Choosing the isotropic strain that gives ZnSe (zinc blende) a wanted band gap

For ZnSe (zinc blende), where does the band gap hit 1.33 eV, to within 0.03 eV, as we vary the isotropic strain? We find out with PBE in the unnamed code. Now, runs can be done at -1.54, -0.49, 0, +0.87 and +3.34 %, but not at any other setting.

Our opening run at 0 % yields 1.15 eV. We're too low, and we need a second point to see the trend, so we run at +3.34 %. The result is 0.78 eV.

The linear estimate from the last two runs is about -1.62 %. We take -1.54 %, as close as we can get, which gives 1.33 eV. This lands close enough to 1.33 eV, so we are done after three runs.